Runs with PBEsol in Quantum ESPRESSO are used to pin down the biaxial strain in the (0001) plane at which the minimum direct gap of GaInN2 (R-3m) equals 0.687 eV, to within 0.010 eV. We can run at -3, -2, -1 and 0 % and at no other settings.

A first calculation at 0 % comes out at 0.613 eV.
Value too low on the first run, at the limit of the range. With only one side left to try, -1 % is the obvious next step. It returns 0.666 eV.
Right direction, too short a step. Moving on to -2 % gives 0.719 eV.
Neither -2 % nor -1 % is close enough, although 0.687 eV lies between their results and no setting exists in between. The nearer of the two is -1 %, at 0.666 eV. A linear estimate gives roughly -1.4 % for the target.